A screen of crystals that contain oxygen by density

We looked among 8 crystals that contain oxygen for one whose density came to 4.27 g/cm³, within 0.20 g/cm³, calculating one candidate after another with r2SCAN+D3(BJ) in the unnamed plane-wave code.

The known mean atomic mass of the candidates is shown in the following table.

```
candidate  structure  mean atomic mass (u)
SnO           P4/nmm                 67.35
NiO        rock salt                 37.35
H2CO3           Cmcm                 10.34
TiO        NiAs type                 31.93
BaTiO3           R3m                 46.64
CaO        rock salt                 28.04
SiO2          P6_422                 20.03
MgO          WC type                 20.15
```

For crystals that contain oxygen, earlier results suggested that a higher mean atomic mass usually meant a higher density, so the search followed that lead.

The calculation for SiO2, the first candidate, gave 2.45 g/cm³.

That was too low, so the next candidate had a higher mean atomic mass: NiO, with 37.35 u. It gave 6.80 g/cm³.

A linear estimate from the last two results pointed to a mean atomic mass of roughly 27.28 u. The closest candidate left was CaO (28.04 u), which gave 3.42 g/cm³.

According to a linear estimate, the target corresponded to a mean atomic mass of about 30.38 u. The best match left was TiO, at 31.93 u, giving 5.61 g/cm³.

Here the trail went cold. The wanted crystal, going by the results and the rule that had shaped the search, needed a mean atomic mass between 28.04 u and 31.93 u. Every candidate still waiting to be tried fell outside those bounds. Of all the crystals computed, CaO's value of 3.42 g/cm³ had been the closest.